Aim: among 12 crystals that contain lanthanum, find one with a Young's modulus of 102 GPa, within 6 GPa. Candidates are calculated one by one with LDA in GPAW 26.7.0.

Candidates and their volume per atom from prior calculations:

| candidate | structure | volume per atom (Å³) |
|---|---|---|
| LaScAlBiO6 | R3 | 11.7 |
| LaPd3 | Cu3Au type | 17.5 |
| LaPdPb2 | P4/mmm | 24.4 |
| LaIn | CsCl type | 28.5 |
| LaB6 | Pm-3m | 9.8 |
| La2YAlO6 | R-3 | 12.5 |
| LaS | rock salt | 24.0 |
| LaNi2 | cubic Laves | 15.3 |
| LaAs | zinc blende | 37.0 |
| KLaO2 | R-3m | 17.5 |
| LaCu2 | P6/mmm | 19.2 |
| LaLuV2O8 | I-4m2 | 13.3 |

Guide for the search: in crystals that contain lanthanum, earlier results pair a larger volume per atom mostly with a lower Young's modulus.

The first candidate, LaCu2, gives 57 GPa.

Since the value is below the target, LaNi2 follows, with its smaller volume per atom of 15.3 Å³. It gives 101 GPa.

This crystal is the one sought. Search complete.